The task is to pick, from 10 zinc vacancies, one with a defect formation energy of 1.441 eV, allowing 0.070 eV either way. The defect formation energy of each candidate is calculated with PBE in VASP 6.6.1, one at a time. We begin with what earlier calculations tell us: the outward shift of the neighbours of every candidate, shown in the table below.

```
candidate,crystal structure,defect,mean outward shift of neighbours (Å)
ZnAl2Se4,I-4,"Zn vacancy, cell of 34 atoms",-0.09
Zn3TeSeS,P3m1,"Zn vacancy (next to 4 Te), cell of 35 atoms",-0.26
Zn3Se2S,P3m1,"Zn vacancy (next to 1 S and 3 Se), cell of 23 atoms",-0.07
ZnCdO2,P3m1,"Zn vacancy (site 2 of 2), cell of 31 atoms",0.23
Zn4CdS5,R3m,"Zn vacancy (site 1 of 4), cell of 29 atoms",-0.04
MgZn4CdO6,P3m1,"Zn vacancy (site 2 of 4), cell of 35 atoms",0.36
Mg5Zn2O7,C2/m,"Zn vacancy, cell of 27 atoms",0.12
MgZn2CdS4,P3m1,"Zn vacancy (site 1 of 2), cell of 31 atoms",0.09
Zn2CdS3,R3,"Zn vacancy (site 2 of 2), cell of 23 atoms",-0.04
ZnSnN2,R3m,"Zn vacancy, cell of 27 atoms",0.19
```

To choose among the candidates, we relied on a trend seen in earlier results for zinc vacancies: a larger outward shift of the neighbours mostly goes with a higher defect formation energy. The calculation for the Zn vacancy in Zn2CdS3, the first candidate, gives 4.055 eV. That is too high. The next candidate should have a smaller outward shift of the neighbours, so we choose the Zn vacancy in Zn3TeSeS, with −0.26 Å, and obtain 1.421 eV. So this is the crystal that was sought, and the search ends at this point.